The target is a formation energy of -0.710 eV/atom ± 0.010 eV/atom for ZrCo6Ge6 (P6/mmm). The share of Ge replaced by Si is varied, and each setting is evaluated with LDA in GPAW. Of all conceivable settings, runs are possible only at 0, 33.3, 66.7, 83.3 and 100 %.

The first setting tested was 66.7 %, giving -0.633 eV/atom. Being above the target, this value calls for a second run to show which way to go. At 0 %, -0.456 eV/atom was obtained.

A linear estimate from the last two results places the target near 96 %. The closest available setting is 100 %, which gave -0.716 eV/atom. This lies within the tolerance, and the search was completed.